The aim of this search is to find the pressure at which the lattice parameter a of Au (fcc) reaches 4.078 Å, within 0.003 Å. The question is answered with PBE+D3 calculations in VASP. Only the settings 0, 2, 4 and 8 GPa are available for the runs.

Starting at 0 GPa, the calculation returns 4.097 Å. Pressure usually shortens the lattice parameters, as is known from physics. With the current value too high, this fixes the side on which the next setting lies, and 4 GPa was therefore run. Its result was 4.064 Å.

Drawing a straight line through the last two runs places the target near 2.3 GPa. The closest setting that can be used is 2 GPa, and there the result is 4.080 Å. This result lies close enough to the target, so no further runs are needed.